Among 8 crystals of space group P6_3mc that contain oxygen, I look for a band gap of 2.0 eV within 0.2 eV. Each candidate is calculated in turn with mBJ in VASP 6.6.1. All structures were relaxed with r2SCAN prior to the calculations reported here. For guidance, the table below gives the known mean atomic mass of each candidate.

\begin{tabular}{lr}
\hline
candidate & mean atomic mass (u) \\
\hline
SiGeO4 & 27.5 \\
CaAlAsO & 39.5 \\
SrPbO3 & 68.6 \\
SrGeO3 & 41.6 \\
SrSnO3 & 50.9 \\
CaAlPO & 28.5 \\
CaAlBiO & 73.0 \\
MgZn4O5 & 36.6 \\
\hline
\end{tabular}

In earlier results for crystals of space group P6_3mc that contain oxygen, candidates with a higher mean atomic mass mostly showed a smaller band gap. I choose the next candidate accordingly. I start with SrGeO3, whose band gap comes out as 5.7 eV. Too high. A crystal with a higher mean atomic mass comes next, namely CaAlBiO at 73.0 u, which gives 1.7 eV. Drawing a straight line through the two most recent results, I place the target at a mean atomic mass of about 70.6 u. Among those left, SrPbO3 (68.6 u) lies nearest and gives 2.9 eV. I stopped the search once no untried candidate remained with mean atomic mass between 68.6 u and 73.0 u, the range implied by my results and by the search rule. In total I made three runs. The closest I came was CaAlBiO's 1.7 eV.